This section finds, by PET-OMAD-S calculations in UPET, the biaxial strain in the (001) plane at which the maximum zone-centre phonon frequency without LO shift of Al3Ag (P4/mmm) comes within 0.30 cm⁻¹ of 295.66 cm⁻¹. Calculations are available only at -3, -2, -1 and 0 %.

The search begins at 0 % with a result of 291.73 cm⁻¹. The value from the first run, taken at the outermost setting, was too low. This left one side of the range open, and -1 % was tried next, with the result 295.04 cm⁻¹. The target has not yet been reached in this direction. At -2 %, further on, the value is 296.48 cm⁻¹. Between the adjacent settings -2 % and -1 % the result passes the target 295.66 cm⁻¹, but neither value is within the tolerance. The nearest result belongs to -1 % and is 295.04 cm⁻¹. Interpolating linearly, the target would be reached at about -1.4 %.